The question addressed here is which biaxial strain in the (0001) plane brings the in-plane stress of SiC (P6_3mc) to −6.27 GPa, to within 0.60 GPa, and it is answered by a series of CHGNet 0.3.0+D3(BJ) calculations with the chgnet package. Runs are available at -1.5, -0.75, +0.75 and +1.5 % and at no other setting.

A first calculation at −0.75 % gives a value of −3.08 GPa. As the current result is too high and more stretching needs more tensile stress, the search continues on the side this indicates, with −1.5 %. That run gives −6.10 GPa. The target of −6.27 GPa is thus met within the tolerance, which concludes the search.